Calculations with PBEsol in VASP 6.6.1, one candidate at a time, look for a maximum gap near the Fermi level of 2.815 eV within 0.080 eV among 12 hafnium-doped crystals that contain oxygen. The change in volume per atom of the candidates, from earlier calculations:

\begin{tabular}{lrrr}
\hline
candidate & crystal structure & defect & change in volume (\%) \\
\hline
LiNbO3 & R-3 & Hf-doped, cell of 40 atoms & 0.8 \\
ZrTiO4 & P2/c & Hf-doped, cell of 24 atoms & -0.5 \\
Y3ScO6 & R3 & Hf-doped, cell of 30 atoms & -1.5 \\
Li2TaNbO6 & R-3 & Hf-doped, cell of 40 atoms & 1.0 \\
BaSr2Ti3O9 & P-3m1 & Hf-doped, cell of 30 atoms & 2.5 \\
ZnO & wurtzite & Hf-doped, cell of 36 atoms & 3.2 \\
Ba4Nb2O9 & P6\_3/m & Hf-doped, cell of 30 atoms & 1.1 \\
Lu2O3 & P-3m1 & Hf-doped, −1.5\% biaxial strain in the (0001) plane, cell of 30 atoms & -0.4 \\
La3ScO6 & R3 & Hf-doped, cell of 30 atoms & -1.6 \\
Sc2TaNbO8 & P2 & Hf-doped, cell of 24 atoms & 0.7 \\
Ta2O5 & Cmmm & Hf-doped, cell of 28 atoms & 1.2 \\
Si3Bi2O9 & P6\_3/m & Hf-doped, cell of 28 atoms & 0.0 \\
\hline
\end{tabular}

The search is guided by earlier results for hafnium-doped crystals that contain oxygen: where the change in volume per atom is larger, the maximum gap near the Fermi level is mostly smaller.

Candidate 1 is Hf-doped ZnO, with a maximum gap near the Fermi level of 0.674 eV. Below the target, so a smaller change in volume per atom is tried next. Hf-doped Sc2TaNbO8, at 0.7 %, gives 3.683 eV. The last two results, joined linearly, point to a change in volume per atom of about 1.4 %. Of those left, Hf-doped Ta2O5 is closest (1.2 %). Result 2.282 eV. Linear estimate: change in volume per atom of about 1.0 %. Closest remaining candidate Hf-doped Li2TaNbO6 (1.0 %) gives 2.814 eV. This crystal is the one looked for, and the search ends here.